This section searches 10 crystals that contain tin for a band gap of 2.949 eV within 0.100 eV. Each candidate is calculated in turn with PBE in SIESTA. For the structures, we rely on a prior relaxation with PBEsol.

The table below lists the known mean atomic mass of every candidate.

| candidate | structure | mean atomic mass (u) |
|---|---|---|
| Ni4Ag5Sn3 | P3m1 | 94.19 |
| Si10Ge5Sn | P1 | 47.67 |
| Li4InAgSn2 | R-3m | 60.98 |
| Ca2ZrSnO6 | R3m | 38.61 |
| HfSnSe4 | P-4m2 | 102.18 |
| ZrGe2SnO6 | Amm2 | 45.12 |
| BaSn3Pb2O9 | P4/mmm | 70.12 |
| HfSnPb2O6 | Pmm2 | 80.76 |
| FeRu2Sn | Heusler | 94.17 |
| HfSnPb2O6 | Amm2 | 80.76 |

Among crystals that contain tin, a higher mean atomic mass mostly goes with a smaller band gap, according to earlier results. The search uses this to pick the next candidate.

The search starts at Ni4Ag5Sn3, whose band gap is 0.000 eV.

We continue with Si10Ge5Sn, whose mean atomic mass is lower at 47.67 u, because the last result is too low. This yields 0.491 eV.

The value falls short of the target, so we move to Ca2ZrSnO6, whose mean atomic mass of 38.61 u is lower. It gives 3.627 eV.

A linear estimate from the last two results places the target near a mean atomic mass of 40.57 u. The nearest remaining candidate is ZrGe2SnO6 (45.12 u), which yields 1.531 eV.

After four runs, the search ends without a match. The results so far and the rule that guides the search place the wanted crystal at a mean atomic mass between 38.61 u and 45.12 u, yet none of the untried candidates falls in this range. The closest result is that of Ca2ZrSnO6, at 3.627 eV.